I want to find, among 14 point defects in crystals that contain tin, one with a maximum gap near the Fermi level of 0.90 eV within 0.09 eV. Each candidate is calculated separately with r2SCAN in GPAW. For each candidate I already know the distance to the site's neighbours from earlier calculations:

| candidate | crystal structure | defect | mean distance to neighbours (Å) |
|---|---|---|---|
| SnPb4S5 | Immm | 25% Li | 2.838 |
| CdCu2SnO4 | C2/m | 25% Zn | 1.887 |
| CdCu2SnTe4 | I-42m | 25% S | 2.422 |
| SiSn | zinc blende | Ga-doped, cell of 32 atoms | 2.451 |
| Ba2ZrSnO6 | P4/mmm | 16.7% N | 2.113 |
| ZnSnAs2 | I-42d | 6.25% S | 2.546 |
| Si5Ge6Sn | Pm | B-doped, cell of 24 atoms | 2.165 |
| HfGeSn2O8 | Immm | Al-doped, cell of 24 atoms | 1.962 |
| Si5Sn | P3m1 | As-doped, cell of 24 atoms | 2.428 |
| ZrSn2S6 | – | 16.7% P, sheet | 2.655 |
| Ge3Sn3N8 | C2 | Al-doped, cell of 28 atoms | 1.873 |
| SnBiSbSe4 | – | Ge-doped, sheet, cell of 28 atoms | 2.897 |
| SnC | P6_3mc | 6.25% B | 2.206 |
| Si4SnC5 | P3m1 | 8.33% Ga | 2.055 |

Among point defects in crystals that contain tin, a larger distance to the site's neighbours has mostly gone with a smaller maximum gap near the Fermi level in earlier results, and this guides my choice.

1. I begin with SnPb4S5 with 25% Li and get a maximum gap near the Fermi level of 0.37 eV.
2. The result is below the target. Next I try ZrSn2S6 with 16.7% P, whose distance to the site's neighbours is smaller (2.655 Å), and obtain 0.35 eV.
3. This is against the rule of thumb: ZrSn2S6 with 16.7% P lies further from the target. Other factors besides the distance to the site's neighbours matter, so I keep searching. To bring the value up I need a smaller distance to the site's neighbours, so I calculate CdCu2SnTe4 with 25% S (2.422 Å) and find 0.37 eV.
4. Since that falls short, I pick SnC with 6.25% B, with the smaller distance to the site's neighbours of 2.206 Å. Its result is 0.88 eV.

With this I have found the crystal for the target of 0.90 eV after four runs.